Our aim is an in-plane stress of −4.32 GPa for Ti4H5 (P-42m), within 0.40 GPa, by choosing the biaxial strain in the (001) plane. We find the right setting through PBE calculations done with VASP 6.6.1. The settings open to us are limited to -3, -1.5, +1.5 and +3 %, so only these can be considered.

We start with +1.5 % and obtain 1.91 GPa.

We know that more stretching needs more tensile stress. With the current value too high, this points to −3 % as the next setting, and the run there gives −4.57 GPa.

The result is within the tolerance of the target value, so no further runs are needed. In total the search took two runs.